### Searching among crystals that contain carbon for a given density of states near the Fermi level

The question addressed here is which of 11 crystals that contain carbon has a density of states near the Fermi level of 0.461 states/eV per atom, within 0.010 states/eV per atom. The density of states near the Fermi level is calculated with LDA in ABINIT 10.8.3 for one candidate at a time.

Previous calculations supply the volume per atom of all candidates considered here, which are listed in the following table.

| candidate | volume per atom (Å³) |
|---|---|
| ZrVC2 (P4/mmm) | 10.62 |
| Zr2CN (R-3m) | 12.08 |
| VC (rock salt) | 8.55 |
| Si5C (P3m1) | 16.17 |
| Sc2CO (P-6m2) | 13.30 |
| ZrMoC2 (P-6m2) | 11.00 |
| HfTaC2 (P4/mmm) | 11.22 |
| In2CO (P-6m2) | 14.86 |
| TaNbC2 (R-3m) | 10.78 |
| CrC (WC type) | 7.90 |
| Zr2CO (R-3m) | 12.07 |

Previous results for crystals that contain carbon suggest an opposing trend: where the volume per atom is larger, the density of states near the Fermi level is mostly lower, and the search draws on this.

For the first candidate, VC, the result is 0.530 states/eV per atom.

The result lies above the target, so the next candidate should have a larger volume per atom. This is ZrVC2, whose volume per atom is 10.62 Å³, and it yields 0.460 states/eV per atom.

The search therefore ends with this crystal, which matches the target of 0.461 states/eV per atom after two runs.